Which of 14 crystals that contain cadmium has a band gap of 1.72 eV, within 0.08 eV? The band gap is calculated with LDA in SIESTA, one candidate at a time.

The table below gives the formation energy of every candidate, taken from earlier calculations.

```
candidate        structure  formation energy (eV/atom)
CdAgSb        half-Heusler                        0.05
MgCd3Se2S2            Amm2                       -0.81
MgCd2Se3              P3m1                       -0.73
Mg2Cd2TeSeS2          Amm2                       -0.90
MgCdSeS               P3m1                       -0.99
CdAg2GeTe4           I-42m                       -0.01
CdGeSe                P3m1                       -0.08
Zn3CdTe2SeS           P3m1                       -0.39
ZnCd3Te3Se             R3m                       -0.32
CdGe2SnO7               C2                       -1.77
HfCdO3                 R-3                       -3.00
CdGe2SnN4               Cm                       -0.15
ZnCdC2N4              R-3m                       -0.14
CdPbSe2              P-6m2                       -0.23
```

Previous results for crystals that contain cadmium suggest a link: a higher formation energy mostly comes with a smaller band gap. The choice of candidates follows this.

ZnCd3Te3Se is calculated first. The result is 0.42 eV. Since the value is too low, CdGe2SnO7 is chosen next for its lower formation energy, -1.77 eV/atom. It gives 1.75 eV. This is the crystal the search was aiming for.